Target: a band gap of 3.18 eV (within 0.09 eV) among 9 crystals that contain bismuth. Candidates are calculated one at a time with G0W0@r2SCAN using VASP 6.6.1. The crystal structures were relaxed beforehand with r2SCAN. Known values of mean atomic mass for all candidates:

| candidate | structure | mean atomic mass (u) |
|---|---|---|
| LaSc3Bi2O9 | Cm | 55.7 |
| GaAg2BiS4 | I-42m | 77.8 |
| SrBi2O6 | P-31m | 66.8 |
| NbBiO4 | P2/c | 61.0 |
| TaBiO4 | P2/c | 75.7 |
| TaNbBi2O8 | P2 | 68.3 |
| TaPb2BiO6 | Pmm2 | 90.0 |
| LaYSc3BiO9 | Cm | 47.7 |
| BiO2 | C2/c | 80.3 |

Earlier results for crystals that contain bismuth show that those with a higher mean atomic mass mostly have a smaller band gap. This trend guides the choice of candidates, and it applies only to crystals that contain bismuth. First candidate: GaAg2BiS4, giving 1.35 eV. The next candidate, LaYSc3BiO9, has a lower mean atomic mass of 47.7 u and gives 4.53 eV. The last two results, joined by a straight line, point to a mean atomic mass of about 60.5 u. Of the remaining crystals, NbBiO4 (61.0 u) is nearest, with 3.19 eV. This crystal is the one sought, and the search ends after three runs.